Which of 14 crystals that contain tin has a density of 5.46 g/cm³, within 0.20 g/cm³? To find out, I calculated the density with PBE in CP2K for one candidate after another. The table below gives the known mean atomic mass of every candidate.

```
candidate         mean atomic mass (u)
GeSnTeS (Cm)                        88
Sn3N4 (P31c)                        59
SiSn3C4 (P-43m)                     54
Ca2TiSnO6 (R3m)                     34
HfMo2SnS8 (C2/m)                    62
CdCuSn2O4 (Amm2)                    60
LaInRh2Sn (I4mm)                   116
Si3GeSn4 (Pmm2)                     79
GeSnSeS3 (Ima2)                     61
In5Ag4Sn3 (Cm)                     113
YAuSn (P6_3mc)                     135
SnPbTeS (Pmmn)                     121
Si5Sn2C (Cmm2)                      49
PbSnS2 (R-3m)                       98
```

I chose candidates using a trend from earlier results for crystals that contain tin. Within this group, a higher mean atomic mass is mostly accompanied by a higher density.

1. I calculated In5Ag4Sn3 first. The result was 7.88 g/cm³.
2. The value lies above the target, so I went on to HfMo2SnS8, whose mean atomic mass is lower (62 u). It gave 4.71 g/cm³.
3. A straight line through the last two results puts the target at a mean atomic mass of about 74 u. Of the candidates left, Si3GeSn4 comes nearest with 79 u, and it gave 4.59 g/cm³.
4. With Si3GeSn4 the value moved away from the target, which the rule of thumb did not predict. The mean atomic mass is not the whole story, and I continued. Since the result was too low, the next candidate needed a higher mean atomic mass. I chose PbSnS2, with 98 u, and got 6.16 g/cm³.
5. The last two results place the target at a mean atomic mass of about 90 u on a straight line. Nearest among the remaining crystals is GeSnTeS (88 u), which gave 5.30 g/cm³.

This crystal is the one I was looking for, so the search ends here.